Target defect formation energy within a set of sulfur vacancies in crystals that contain sulfur

This section searches 10 sulfur vacancies in crystals that contain sulfur for one with a defect formation energy of 3.43 eV within 0.08 eV. Each candidate's defect formation energy is calculated in turn with r2SCAN+D3(BJ), using VASP. The candidates and their maximum shift of a host atom, as obtained in earlier calculations, are tabulated below.

| candidate | crystal structure | defect | max. shift of a host atom (Å) |
|---|---|---|---|
| TaWSe2S2 | P3m1 | S vacancy (next to 3 W), cell of 23 atoms | 0.04 |
| W2MoTeS5 | Cm | S vacancy (site 2 of 5), cell of 26 atoms | 0.07 |
| ReMo3S8 | Pmm2 | S vacancy (site 4 of 4), cell of 23 atoms | 0.17 |
| W4TeS7 | P3m1 | S vacancy (site 3 of 7), cell of 35 atoms | 0.04 |
| Ti2SnS6 | P-31m | S vacancy, cell of 26 atoms | 0.43 |
| SiS2 | Ibam | S vacancy, cell of 35 atoms | 0.34 |
| ZrHfSeS3 | P3m1 | S vacancy (site 2 of 3), cell of 23 atoms | 0.08 |
| WMo3Se2S6 | Cm | S vacancy (site 2 of 6), cell of 23 atoms | 0.06 |
| Pt3Se4S2 | P3m1 | S vacancy (site 1 of 2), cell of 35 atoms | 0.21 |
| TaW3S8 | Pmm2 | S vacancy (site 4 of 4), cell of 23 atoms | 0.12 |

Previous results show a tendency, within sulfur vacancies in crystals that contain sulfur, for a larger maximum shift of a host atom to go with a lower defect formation energy. This informs the order in which candidates are examined.

The first candidate is the S vacancy in ZrHfSeS3, whose defect formation energy comes out at 4.72 eV.

Since the result is above the target, the S vacancy in ReMo3S8 is chosen next for its larger maximum shift of a host atom of 0.17 Å. Its result is 1.97 eV.

A straight line through the two most recent results gives an estimated maximum shift of a host atom of 0.12 Å for the target. The S vacancy in TaW3S8, whose maximum shift of a host atom of 0.12 Å is the nearest available, gives 3.15 eV.

The search ends without a match. Judging by the results so far and the rule used to guide the search, the sought crystal should have a maximum shift of a host atom between 0.08 Å and 0.12 Å, yet none of the untried candidates falls within that range. The closest result was that of the S vacancy in TaW3S8, at 3.15 eV.